Runs with PBEsol in Quantum ESPRESSO are used to find the pressure at which SrO (rock salt) reaches a Grüneisen parameter of 1.39. A deviation of up to 0.02 is accepted. Calculations can be done for 0, 3, 6, 9 and 12 GPa and for no other setting.

At 0 GPa, the first run yields 1.63.
The first run at an extreme setting gave a value that was too high. This leaves settings on one side only. We therefore try 6 GPa. The result is 1.40.
This is close enough to the target of 1.39. The search is complete.